The aim was to find the share of Na replaced by Li at which the mean nearest-neighbour distance of Na (hcp) reached 3.51 Å, within 0.07 Å. Each run was a PET-OMAD-S calculation in UPET. Runs were possible only at 0, 33.3, 83.3 and 100 %.

The search began at 0 %, which gave 3.72 Å. Starting from an extreme setting gave a value that was too high. With every remaining setting on one side, 33.3 % was tried next, and the result was 3.38 Å. Since 0 % and 33.3 % are neighbouring settings and their results enclosed 3.51 Å, no further runs were possible. Neither was within the tolerance. The closest value, 3.38 Å, came from 33.3 %, and a straight line between the two results reached the target at about 21 %.